Our question concerns VWCN (R3m): which strain along [0001] under uniaxial stress yields a uniaxial stress of 3.34 GPa within 0.70 GPa? We proceed by running PBEsol calculations in GPAW 26.7.0. Calculations are available only at -2, -1, +1 and +2 %, so the answer has to be one of these settings.

A first calculation at -2 % yields -7.34 GPa.

+1 % is the next choice: the value is too low, and more stretching needs more tensile stress. It yields 3.33 GPa. This is within the tolerance, so the search ends here.